ZrCu (CsCl type): strain along [110] under uniaxial stress required for a target volume per atom

For ZrCu (CsCl type), the strain along [110] under uniaxial stress giving a volume per atom of 17.57 Å³ within 0.01 Å³ is located with MACE-MPA-0 calculations in MACE. Runs exist for -1.6, -0.8, 0, +0.8 and +1.6 % and for no other setting.

The first run, at 0 %, gives 17.50 Å³. The current value is too low, and stretching a crystal usually gives it more volume. Accordingly, +1.6 % is tried next and yields 17.57 Å³. The result matches the target of 17.57 Å³ within tolerance, and no further runs are needed.